# Using pressure to adjust the density of GaAlSb2 (P-4m2)

Calculations with PBEsol in Quantum ESPRESSO 7.5 are used to answer one question: at which pressure does GaAlSb2 (P-4m2) reach a density of 5.242 g/cm³, within 0.020 g/cm³? Only a fixed set of settings can be run: 0, 2, 4 and 6 GPa.

A first calculation at 6 GPa gives 5.369 g/cm³.

Here the result is too high. Since pressure raises the density, we can tell where to look rather than guess. The next run uses 4 GPa, and it yields 5.231 g/cm³.

The result lies within the tolerance, so no further runs are needed.

If we interpolate between the runs, 5.242 g/cm³ is reached exactly at roughly 4.16 GPa.